# Screening crystals that contain tantalum by volume per atom

SevenNet-0 calculations in SevenNet, one candidate at a time, are used to find which of 14 crystals that contain tantalum has a volume per atom of 12.193 Å³ to within 0.300 Å³.

The table lists the mean atomic mass, known beforehand, for each candidate.

```
candidate	structure	mean atomic mass (u)
TaNbTc2	Heusler	117
TaNbN2	P-62m	75
Ta2VN3	P-6m2	76
Ta2NbN3	P-6	83
TaW	P4/nmm	182
TaAl	P4/mmm	104
HfTaPb2O6	P4/mmm	87
Ta3NbO8	P2/m	64
ScTa2FeO8	Imm2	49
TaWMo2P4	Cm	85
TaNbAl2Se8	C2/m	80
TaW3Mo2	Amm2	154
TaPO4	Cmcm	46
Hf4Ta3NbRe4	P2/m	175
```

Among crystals that contain tantalum, a higher mean atomic mass has mostly gone with a larger volume per atom in earlier results. The search uses this to pick candidates.

1. The search starts at TaAl, which gives a volume per atom of 16.683 Å³.
2. Above target. Next is ScTa2FeO8, with a lower mean atomic mass of 49 u: 11.841 Å³.
3. Too low. Ta3NbO8, whose mean atomic mass is 64 u, is higher in mean atomic mass and gives 12.061 Å³.

This crystal meets the target within the tolerance. The search stops here.